Goal: a volume per atom of 12.13 Å³ (tolerance 0.01 Å³) for ScGaIn2N4 (Cmmm), by adjusting the strain along [001] under uniaxial stress. Method: PET-OMat-S in UPET. I can only run calculations at the following settings: 0, +0.75, +1.5 and +2.25 %.

Starting point: 0 %, result 12.01 Å³. The value so far is too low. Since stretching a crystal usually gives it more volume, I moved to +0.75 %, which gave 12.05 Å³. From a straight line through the last two runs I expected the target near +2.25 %. The run at +2.25 %, the nearest setting, gave 12.13 Å³. The result lies within the tolerance of the target, so no further runs are needed.